### Tuning the density of ZrO2 (fluorite) by pressure

This experiment determines, with rigid-ion Morse in LAMMPS 22 Jul 2025, the pressure at which ZrO2 (fluorite) has a density within 0.01 g/cm³ of 6.42 g/cm³. The protocol allows calculations at 0, 3, 6, 9 and 12 GPa and at no intermediate or further settings.

Starting at 6 GPa, the calculation yields 6.31 g/cm³. The current result is too low. It is known that pressure raises the density, so the search moves to 12 GPa, where the value is 6.42 g/cm³. With this result inside the tolerance, the search is concluded.